Here it is shown how the strain along [001] under uniaxial stress can be found at which the uniaxial stress of Sc3Al2GaN6 (Cm) equals 3.24 GPa to within 0.40 GPa. Each run is a calculation with PET-MAD-S 1.6+D3(BJ) in UPET 0.3.1. For this question, the settings at which runs can be carried out are -1.6, -0.8, +0.8 and +1.6 %, and no others.

The first run is made at +1.6 %, and a value of 4.17 GPa is obtained.

A value that is too high has been obtained. As more stretching needs more tensile stress, the next run is made at +0.8 %. This run yields 2.07 GPa.

The search ends here without success. Between +0.8 % and +1.6 % there is no further setting, and the target of 3.24 GPa is passed somewhere between their results, yet both lie outside the tolerance. +1.6 % gives the nearest value, 4.17 GPa. Interpolating linearly, about +1.25 % would be needed.